Which of the crystals that contain ruthenium meets a set degree of spin polarisation near the Fermi level

We search 9 crystals that contain ruthenium for one with a degree of spin polarisation near the Fermi level of 32.6 %, within 0.9 %, computing candidates one by one with PBEsol in SIESTA. Structural relaxation was done separately, with PBE.

The table below lists the mean atomic mass of each candidate, which is already known.

\begin{tabular}{lr}
\hline
candidate & mean atomic mass (u) \\
\hline
La2AlRuO6 (P4/mmm) & 50 \\
CoNiRu2 (Pmmm) & 80 \\
CoNiRu (P3m1) & 73 \\
CuAuPtRu (Pmm2) & 139 \\
Co4CuRu (C2/m) & 67 \\
CoRu (P-3m1) & 80 \\
FeNi4Ru3 (R-3m) & 74 \\
Sr2RuSnO6 (I4/m) & 49 \\
CoNiPdRu (Pmmm) & 81 \\
\hline
\end{tabular}

Guiding the search is a trend seen earlier in crystals that contain ruthenium, whose members with a higher mean atomic mass mostly show a lower degree of spin polarisation near the Fermi level. We start with CoNiPdRu, which gives 17.4 %. Too low. Moving to a lower mean atomic mass, we try Co4CuRu (67 u) and get 32.9 %. That matches the target of 32.6 %, and the search among crystals stops here.